The question addressed here is at which biaxial strain in its plane the ionisation energy of MoTe2 (single layer) reaches 5.01 eV, within 0.01 eV, and it is answered by PBE calculations in GPAW. Calculations are available only at 0, +1.2, +2.4 and +3.6 %, so the answer can be given only in terms of these settings.

The search begins at 0 %, where the calculation yields 4.89 eV. The opening run used a setting at the limit of the range, and its value turned out to be too low. This left only one side of the range open, so the search moved on to +2.4 %, where the value was 5.00 eV. This falls within the tolerance around the target of 5.01 eV, so the search closes after two runs.